Strain along [11-20] under uniaxial stress required for a target density in AlIn2N3 (P-3m1)

At which strain along [11-20] under uniaxial stress does the density of AlIn2N3 (P-3m1) come to 7.377 g/cm³, within 0.008 g/cm³? Calculations with PBEsol in VASP answer this. Runs are possible at -2.4, -1.2, 0, +1.2 and +2.4 % and at no other setting.

At 0 %, the first calculation gives 7.416 g/cm³.

The value so far is too high. Since stretching a crystal usually lowers its density, the next run moves to +2.4 %, which gives 7.329 g/cm³.

A linear estimate from the last two runs puts the target at about +1.1 %. We run the nearest available setting, +1.2 %, and get 7.373 g/cm³.

This is within the tolerance, so the search ends here after three runs.

For reference, all runs are collected in the following table in the order they were made.

```
strain (%)  density (g/cm³)
0                     7.416
2.4                   7.329
1.2                   7.373
```